# Picking one of the crystals that contain indium by its shear modulus

This section searches 11 crystals that contain indium for one with a shear modulus of 31.79 GPa. A deviation of 2.00 GPa is allowed. Each candidate is calculated separately with MACE-MPA-0 in MACE.

The next table shows one value per candidate. It is the volume per atom, taken from earlier calculations.

| candidate | structure | volume per atom (Å³) |
|---|---|---|
| In2Ni2SnSb | P-4m2 | 20.572 |
| ScIn3O6 | R32 | 12.941 |
| Li4GaIn2As | R-3m | 17.910 |
| InNiSn2 | P-6m2 | 23.000 |
| AlInBi2 | R3m | 36.166 |
| Zn3AlInPt3 | Amm2 | 15.657 |
| Al3In2As4P | Imm2 | 24.947 |
| Ga2In2GeO8 | C2/m | 12.960 |
| Ga3InSb4 | Cm | 31.279 |
| Al3GaIn2Sb6 | Cm | 31.762 |
| ScIn3 | Cu3Au type | 23.332 |

We use a trend to guide the search. For crystals that contain indium, earlier results link a larger volume per atom to a lower shear modulus in most cases.

The first candidate is Ga2In2GeO8. Its shear modulus comes out as 55.59 GPa. The last result is above the target. So I looked for a larger volume per atom. ScIn3 has a volume per atom of 23.332 Å³ and gives 25.28 GPa. I drew a straight line through the last two results. It meets the target at a volume per atom of roughly 21.104 Å³. In2Ni2SnSb is nearest to this, with 20.572 Å³, and gives 30.59 GPa. The result lies within the tolerance. This crystal is the answer, found after three runs.